Which of 11 crystals of space group P2_1/m has a maximum zone-centre phonon frequency without LO shift of 285.8 cm⁻¹, within 10.0 cm⁻¹? The maximum zone-centre phonon frequency without LO shift is calculated with PET-OMat-S+D3(BJ) in UPET 0.3.1, one candidate at a time.

The volume per atom of every candidate is known from previous calculations. Here they are.

| candidate | volume per atom (Å³) |
|---|---|
| WMoSe3S | 19.33 |
| ZrS3 | 20.15 |
| CdHgBr2Cl2 | 27.95 |
| BeGa2O4 | 11.47 |
| BiSbSe2I2 | 31.36 |
| GaIn3Se4 | 28.21 |
| Sn2Se3S | 25.08 |
| InBiSe3 | 26.58 |
| W2TeSe3 | 21.30 |
| In3BiS6 | 22.86 |
| CdSCl | 22.31 |

Earlier results for crystals of space group P2_1/m show a pattern. Those with a larger volume per atom mostly have a lower maximum zone-centre phonon frequency without LO shift. That helps steer the search.

Starting with CdHgBr2Cl2, we get 208.1 cm⁻¹.

That is too low, so the next candidate should have a smaller volume per atom. The choice is Sn2Se3S, whose volume per atom is 25.08 Å³. It gives 287.0 cm⁻¹.

That result is close enough to the target of 285.8 cm⁻¹. The search ends with this crystal.